# A crystal with the wanted effective electron mass among crystals of three elements

This entry follows a search through 9 crystals of three elements for an effective electron mass of 0.204 mₑ, within 0.050 mₑ. Each candidate is calculated in turn with PBE+U, using VASP.

The minimum direct gap of every candidate is already known from earlier calculations:

```
candidate              minimum direct gap (eV)
Ti2GeO6 (C222)                           3.828
Zn2SeS (P3m1)                            1.717
Hf3TiO8 (Pm-3m)                          2.205
ZrHf3O8 (Pm-3m)                          3.426
GeC2O6 (C222)                            3.655
BeCdF4 (Cmmm)                            4.008
MgZnO2 (P-6m2)                           2.491
HgPbS2 (P3m1)                            0.797
TaFeSb (half-Heusler)                    1.574
```

Among crystals of three elements, a larger minimum direct gap has mostly gone with a larger effective electron mass in earlier results, and the search uses that as a guide. We start with Ti2GeO6, which gives 1.536 mₑ. Too high. We move to a smaller minimum direct gap and try TaFeSb (1.574 eV), which gives 0.339 mₑ. That is too high, so next comes a crystal with a smaller minimum direct gap: HgPbS2, at 0.797 eV. It gives 0.180 mₑ. That fits, so the search stops with this crystal.